Identifying one of the crystals that contain magnesium with a specified effective electron mass

This entry records a search among 9 crystals that contain magnesium for one with an effective electron mass of 0.09 mₑ, to within 0.01 mₑ. Candidates are calculated one after another using mTASK in VASP 6.6.1. The geometries were not relaxed in these calculations but taken from an earlier relaxation with r2SCAN. The minimum direct gap of each candidate is known from earlier calculations and is listed below.

| candidate | structure | minimum direct gap (eV) |
|---|---|---|
| Mg2AlCuS4 | I-42m | 3.60 |
| Mg2HgC3N6 | C2/m | 2.46 |
| CaMg2PN | P4/mmm | 1.72 |
| CaMg2BiN | P4/mmm | 0.87 |
| CaMg2AsN | P4/mmm | 1.44 |
| CaMg2SbN | P4/mmm | 1.25 |
| Mg3Hg2S5 | I-4m2 | 2.16 |
| Mg2TaAlO6 | Fm-3m | 5.03 |
| MgZnSe2 | R3m | 3.51 |

The choice is guided by a trend seen in earlier results for crystals that contain magnesium: where the minimum direct gap is larger, the effective electron mass is mostly larger as well.

Starting with Mg2HgC3N6, the result was 0.98 mₑ. The value lies above the target. The next calculation was for CaMg2BiN, which has a smaller minimum direct gap (0.87 eV), and the result was 0.09 mₑ. This identifies the crystal in question, and no further candidates were examined.